Which of the single layers comes closest to a target electron affinity

Which of these 10 single layers has an electron affinity of 1.712 eV, give or take 0.070 eV? One candidate at a time, HSE06 calculations in VASP answer that. Structures came from an earlier relaxation with r2SCAN. Here is the band gap for each candidate, taken from earlier calculations:

| candidate | band gap (eV) |
|---|---|
| Zn3CdBr8 | 4.73 |
| Ge2Bi2S5 | 1.18 |
| Pt2SnTe2Se2S2 | 1.93 |
| GaIn3Te4 | 1.99 |
| HfSn2S6 | 1.90 |
| Pt3Te4S2 | 0.87 |
| TiBr3 | 2.49 |
| Bi2Sb4TeSe8 | 1.01 |
| MgO | 4.28 |
| W2Te3S | 1.48 |

For single layers, earlier results suggest that a larger band gap usually comes with a smaller electron affinity, so the choice follows that trend.

First up is Pt3Te4S2, which gives 4.163 eV. That is too high, so a crystal with a larger band gap comes next: MgO, whose band gap is 4.28 eV. It gives 1.708 eV. MgO meets the target with 1.708 eV, after two runs.